Target effective electron mass among crystals that contain antimony

Which of 9 crystals that contain antimony has an effective electron mass of 0.628 mₑ, within 0.020 mₑ? Candidates are calculated one at a time with AM05 in SIESTA.

Earlier calculations give the band gap of each candidate:

| candidate | structure | band gap (eV) |
|---|---|---|
| Li3Hg2SbO6 | C2/m | 0.720 |
| Al5GaSb2As4 | P1 | 1.049 |
| Al3Ga3Sb2As4 | Cm | 0.668 |
| CdSb2O6 | P-31m | 1.120 |
| Na3SbS4 | I-43m | 1.692 |
| Al3Sb2As | I-4m2 | 0.966 |
| K2TaSbO6 | Fm-3m | 1.908 |
| AlGa2SbAs2 | P1 | 0.497 |
| Li2TaSbO6 | R-3 | 2.672 |

Earlier results for crystals that contain antimony indicate that those with a larger band gap mostly have a larger effective electron mass, and the search uses this.

The search starts with CdSb2O6, whose effective electron mass comes out as 0.205 mₑ. Since the value is too low, the next candidate is K2TaSbO6, whose band gap is larger (1.908 eV). Result: 0.339 mₑ. Too low. A candidate with a larger band gap is next, Li2TaSbO6 (2.672 eV), which gives 0.635 mₑ. The search stops here, since this crystal matches 0.628 mₑ.